**Finding the share of As replaced by P that gives GaAs (zinc blende) the wanted volume per atom**

So, for GaAs (zinc blende), we're looking for the share of As replaced by P where the volume per atom comes out at 22.32 Å³, within 0.10 Å³. Each run is a PBEsol calculation in VASP. Before guessing, remember that the setting can only be 0, 25, 50, 75 and 100 %, because those are the runs we are able to do.

At 100 %, the first calculation comes out at 20.08 Å³. Because the first run used an extreme setting and undershot, every remaining candidate lies on the same side. Next up is 75 %, and it comes out at 20.69 Å³.

Put a straight line through the last two results and it crosses the target around 8 %. The closest setting on offer is 0 %, which gives 22.67 Å³. If the change were linear, the target would be at about 13 %. Nearest to that is 25 %, and the run there gives 21.99 Å³. So the search ends without a hit. 0 % and 25 % are neighbours, and 22.32 Å³ falls between their results, but neither is within the tolerance. The closer one is 25 %, at 21.99 Å³. A straight line between the two reaches 22.32 Å³ at about 13 %.